Among 13 crystals that contain arsenic, a crystal with a density of 5.90 g/cm³, within 0.08 g/cm³, is sought. Candidates are calculated one after the other with r2SCAN in the unnamed plane-wave code. The mean atomic mass of each candidate is already known and is listed below.

| candidate | mean atomic mass (u) |
|---|---|
| BiAs (zinc blende) | 142 |
| Ga3BiAs2 (P3m1) | 95 |
| Ga3InAs4 (I-42m) | 78 |
| SbAs (zinc blende) | 98 |
| Ga3BAs4 (Pmm2) | 65 |
| B4AsN3 (P-43m) | 20 |
| TaAs (P6/mmm) | 128 |
| InB3As4 (Pmm2) | 56 |
| GaAlAs2 (R3m) | 62 |
| As2Se (I4_1/amd) | 76 |
| Ca2AsI (R-3m) | 70 |
| InBAs2 (P-4m2) | 69 |
| Ga3InAs4 (Pmm2) | 78 |

The selection is guided by a trend seen in earlier results for crystals that contain arsenic: where the mean atomic mass is higher, the density is mostly higher as well. A first calculation was made for BiAs, giving 6.40 g/cm³. The last result lies above the target, which points to a crystal with a lower mean atomic mass. TaAs, at 128 u, produces 10.62 g/cm³. With TaAs, the result moved in the wrong direction, contrary to the rule of thumb. The mean atomic mass alone is evidently not decisive, and the search was carried on. Since the result was too high, B4AsN3 was chosen next for its lower mean atomic mass of 20 u. A value of 4.30 g/cm³ was obtained. A linear estimate from the last two results places the target near a mean atomic mass of 47 u. The closest remaining candidate is InB3As4, at 56 u, for which 5.54 g/cm³ was obtained. From a straight line through the last two points, the target is expected at a mean atomic mass of about 66 u. The run was made for Ga3BAs4, whose mean atomic mass of 65 u is closest, giving 5.33 g/cm³. Contrary to the rule of thumb, Ga3BAs4 gave a value further from the target, which shows that the mean atomic mass does not decide the matter alone. The search was then continued. Since the result was too low, As2Se was chosen next for its higher mean atomic mass of 76 u. A value of 5.87 g/cm³ was obtained. Since this crystal meets the target, it is taken as the result of the search, which required six runs.